# Selection of a crystal with a required elastic constant C44 from crystals of space group P4/mmm

This entry records the search for a crystal, among 10 crystals of space group P4/mmm, with an elastic constant C44 of 106.81 GPa, within 4.00 GPa. The elastic constant C44 is calculated with PET-OMAD-S in UPET 0.3.1, one candidate at a time. Earlier calculations provide the mean nearest-neighbour distance for every candidate, as given in the following table.

\begin{tabular}{lr}
\hline
candidate & mean nearest-neighbour distance (Å) \\
\hline
Sc5GaAs6 & 2.69 \\
YScIn2N4 & 2.28 \\
Al3Cu2Ir & 2.57 \\
NbIr & 2.78 \\
NaSn & 3.20 \\
Cd2AsH & 2.36 \\
NbAl2Ru3 & 2.61 \\
La6MgGa & 3.43 \\
RbLiH2 & 2.66 \\
K3I2Br & 3.56 \\
\hline
\end{tabular}

The search is guided by earlier results for crystals of space group P4/mmm: in these, a larger mean nearest-neighbour distance is mostly accompanied by a lower elastic constant C44.

The first candidate is K3I2Br, whose elastic constant C44 comes out as 2.85 GPa. Too low. The search turns to Al3Cu2Ir, whose mean nearest-neighbour distance of 2.57 Å is smaller, and finds 97.91 GPa. A linear estimate from the two most recent results places the target near a mean nearest-neighbour distance of 2.48 Å. The closest remaining candidate is Cd2AsH (2.36 Å), which yields 22.11 GPa. The calculation for Cd2AsH does not follow the rule of thumb, as the result moves away from the target. Other factors besides the mean nearest-neighbour distance therefore play a part, and further candidates are examined. With the value too low, YScIn2N4 is chosen next for its smaller mean nearest-neighbour distance of 2.28 Å. The calculation returns 104.96 GPa. This crystal therefore meets the target of 106.81 GPa within the tolerance and is the one sought.